This entry determines the share of In replaced by Al at which InAs (zinc blende) attains a shear modulus of 36.27 GPa, within a tolerance of 0.50 GPa. The calculations use PET-OMAD-S and were run in UPET. The available settings are restricted to 0, 25, 50, 75 and 100 %, and no intermediate values can be computed.

At 75 %, the starting point, the result is 31.93 GPa. The result lies below the target. To establish which way to move, a second run is made at 100 %, yielding 36.60 GPa. It agrees with the target of 36.27 GPa within the tolerance, which concludes the search.